## Effective hole mass of crystals that contain selenium: search for a target value

Which of 11 crystals that contain selenium has an effective hole mass of 0.13 mₑ, within 0.03 mₑ? Candidates were calculated one at a time with PBEsol in VASP. The table below lists the band gap of each candidate, taken from earlier calculations.

| candidate | structure | band gap (eV) |
|---|---|---|
| GaInCdSe4 | I-4 | 1.05 |
| Mg5ZnTeSe3S2 | Pm | 1.43 |
| Zn3HgSe4 | Cm | 0.45 |
| MgZn2Te2Se | I-4m2 | 1.35 |
| La2SeSO | Pmn2_1 | 1.84 |
| Zn2CdHgSe2S2 | Pm | 0.35 |
| Mg5TeSe4 | I-4m2 | 1.81 |
| ScBiSeO2 | I4mm | 1.32 |
| Mg2Cd2Te3Se | C2 | 1.37 |
| KLiTaNbSe6 | R3 | 0.42 |
| Li4PbSe2I2 | P4/mmm | 0.79 |

Previous results for crystals that contain selenium indicated that the effective hole mass mostly rose with the band gap, those with a larger band gap having a larger effective hole mass. The search followed this. The search began with Mg5ZnTeSe3S2, which gave 0.50 mₑ. The result was too high. Next came Zn3HgSe4, with a smaller band gap of 0.45 eV, which gave 0.14 mₑ. That result was within the tolerance, and the search among the crystals ended with this one.